**Identifying, among crystals of space group P-1 that contain molybdenum, a crystal with a specified volume per atom**

The aim here is to identify, among 9 crystals of space group P-1 that contain molybdenum, a crystal whose volume per atom equals 17.75 Å³ within 0.30 Å³. Candidates are calculated one after another with PET-OMat-S in UPET 0.3.1.

For each candidate, the mean atomic mass is already available and is listed below.

\begin{tabular}{lr}
\hline
candidate & mean atomic mass (u) \\
\hline
Ir2WMoO8 & 66.02 \\
TiAl12WMo2 & 46.71 \\
WMoO6 & 46.97 \\
Li2CuMo2O8 & 30.56 \\
WMo3 & 117.92 \\
TaW12Mo & 177.36 \\
Mo6PbSe4S4 & 81.80 \\
TiTa8NbMo2 & 148.36 \\
TaNbMo2O8 & 49.48 \\
\hline
\end{tabular}

For crystals of space group P-1 that contain molybdenum, earlier results suggest that a higher mean atomic mass usually accompanies a larger volume per atom, and the candidates are chosen with this in mind. The first calculation, for TaNbMo2O8, gives a volume per atom of 11.39 Å³. To raise the result, the search moves to a higher mean atomic mass, selecting TiTa8NbMo2 (148.36 u). The value obtained is 17.74 Å³. This identifies the crystal sought, and the search concludes after two runs.